At what biaxial strain in the (001) plane does the minimum direct gap of PtSn2Se3S3 (Cm) reach 1.65 eV, within 0.01 eV? We answer this with HSE06@PBE calculations in GPAW. We did not relax the structures with the same method. That step was done with r2SCAN+rVV10. The calculations can be done at 0, +0.8, +1.6 and +2.4 %. No other settings are available.

Our first setting is 0 %. It gives 1.81 eV. The first run sat at one end of the settings, and the value was too high. There is nowhere to go but the other way. So the next run uses +1.6 %, which gives 1.73 eV. That step went the right way, but not far enough. The next run is at +2.4 %, further on. It gives 1.65 eV. This is close enough to the target of 1.65 eV, and we stop after three runs.